Identification of a crystal of prescribed effective electron mass among crystals of four elements

Which of 14 crystals of four elements has an effective electron mass of 0.12 mₑ, within 0.01 mₑ? The effective electron mass is calculated with TASK in VASP, one candidate at a time. Structural relaxation was carried out in advance with HSE06. Earlier calculations have given the minimum direct gap for every candidate. These values are collected below.

| candidate | structure | minimum direct gap (eV) |
|---|---|---|
| HfGeN2O | Cc | 5.12 |
| CaInAgSe3 | Cm | 1.49 |
| ZnAlNO | Pmc2_1 | 3.79 |
| AlCdNO | Pmc2_1 | 2.67 |
| ZnAlAsSe | R3m | 2.89 |
| Al2CuAsTe2 | I-4m2 | 1.67 |
| Al2CuAsSe2 | I-4m2 | 1.87 |
| MgAlNO | Pmc2_1 | 5.17 |
| In2Ag2TeSe3 | C2 | 1.02 |
| CsRbPb2Br6 | P4/mmm | 3.07 |
| YAlIn2N4 | Cmmm | 1.38 |
| ScAlIn2N4 | Cmmm | 2.06 |
| SrAlGaSe4 | P4/nbm | 3.25 |
| Ga2BAs2P | Imm2 | 1.18 |

In earlier results for crystals of four elements, the minimum direct gap and the effective electron mass mostly rise together: a larger minimum direct gap is accompanied by a larger effective electron mass. The choice of candidates follows this trend. A first calculation is made for YAlIn2N4, giving 0.16 mₑ. The value exceeds the target. Next, Ga2BAs2P is chosen for its smaller minimum direct gap (1.18 eV), and 0.29 mₑ is obtained. Contrary to the rule of thumb, the result for Ga2BAs2P moved away from the target. The minimum direct gap is therefore not a sufficient guide, and the search is continued. As the value lies above the target, In2Ag2TeSe3 is selected, having a smaller minimum direct gap of 1.02 eV. It gives 0.12 mₑ. The target, 0.12 mₑ, is met by this crystal, which is therefore the one sought.